The question is which of 12 films with (110) faces that contain nitrogen has a band gap of 2.6 eV, within 0.1 eV. I calculated the band gap for one candidate at a time, with PBE in GPAW.

Each candidate's mean nearest-neighbour distance is known from earlier calculations, as follows:

| candidate | crystal structure | film | mean nearest-neighbour distance (Å) |
|---|---|---|---|
| In2SbN(110) | – | 9 Å, N at the surface | 2.41 |
| BeSiN2(110) | I-42d | 7.2 Å | 1.71 |
| NbNO(110) | I4_1md | 8.4 Å | 1.88 |
| Al3PN2(110) | Cmc2_1 | 15.1 Å | 1.97 |
| ScAlN2(110) | P4/mmm | 4.3 Å | 2.06 |
| Sc2InN3(110) | I4/mmm | 4.6 Å | 2.17 |
| ZrHfN2(110) | P4/mmm | 9.1 Å | 2.20 |
| Al3As2N(110) | – | 12 Å, N at the surface | 2.21 |
| LaYSc2In2N6(110) | – | 10 Å, La at the surface | 2.24 |
| Al5As3N2(110) | – | 10 Å, N at the surface | 2.18 |
| YScInN3(110) | I4mm | 7.1 Å | 2.25 |
| BN(110) | zinc blende | 5.1 Å | 1.49 |

Among films with (110) faces that contain nitrogen, a larger mean nearest-neighbour distance mostly goes with a smaller band gap. That is what earlier results show. It guided my choice here.

I started with BeSiN2(110), which gives 2.3 eV.

This falls short. BN(110) has a smaller mean nearest-neighbour distance, 1.49 Å, so I tried it next. It gives 2.5 eV.

That matches the target of 2.6 eV. The search ends with this crystal, after two runs.